The aim is to find the biaxial strain in the (0001) plane that brings the minimum direct gap of BAs (wurtzite) to 1.895 eV, with a tolerance of 0.050 eV. Runs were done with WC in GPAW 26.7.0. Only a fixed set of settings can be used for the runs, namely -2, -1, 0, +1 and +2 %.

At 0 %, a value of 2.147 eV is obtained.
This is too high, and from one run the direction to go is not known, so a second run is made at +2 %. It gives 1.668 eV.
From a straight line through the two most recent results, the target should be met near +1.1 %. The run was made at +1 %, the nearest possible setting, giving 1.905 eV.
The result is close enough to the target of 1.895 eV, and three runs were needed in total.

The runs are summarized in the following table, in chronological order.

```
strain (%)  minimum direct gap (eV)
0                             2.147
2                             1.668
1                             1.905
```